We want a crystal with a maximum gap near the Fermi level of 2.0 eV, to within 0.1 eV, from a list of 9 point defects in crystals that contain lead. The calculations, with PBE+D3(BJ) in VASP 6.6.1, go one candidate at a time. Earlier calculations already provide the distance to the site's neighbours of each candidate, as listed below.

| candidate | crystal structure | defect | mean distance to neighbours (Å) |
|---|---|---|---|
| CdPbTe2 | R3m | Au-doped, cell of 28 atoms | 2.7072 |
| ZnPb3O4 | P4mm | 16.7% In | 2.2153 |
| PbI2 | CdI2 type | Bi-doped, −0.75% biaxial strain in the (0001) plane, cell of 27 atoms | 3.1746 |
| SnPbO2 | P4/nmm | 25% N, +1.6% biaxial strain in the (001) plane | 2.3008 |
| SnPb2I6 | P-3m1 | Te-doped, cell of 36 atoms | 3.1116 |
| SnPbI4 | R-3m | 25% Te | 3.0442 |
| SnPb2I4Br2 | P3m1 | S-doped, cell of 36 atoms | 2.7831 |
| ZnPbSeS | P3m1 | In-doped, cell of 32 atoms | 2.6539 |
| CdPbI4 | P3m1 | Au-doped, cell of 24 atoms | 3.0149 |

For point defects in crystals that contain lead, earlier results suggest a useful rule: where the distance to the site's neighbours is larger, the maximum gap near the Fermi level is mostly larger too. This helps decide which candidate to try. Starting with SnPbO2 with 25% N, we find a maximum gap near the Fermi level of 0.2 eV. To bring the value up toward the target, we take Te-doped SnPb2I6, with a larger distance to the site's neighbours of 3.1116 Å. Its result is 1.7 eV. The last result lies below the target, which calls for a larger distance to the site's neighbours. The candidate Bi-doped PbI2, at 3.1746 Å, yields 2.0 eV. This is close enough to the target of 2.0 eV, so this crystal is the one the search was looking for, found after three runs.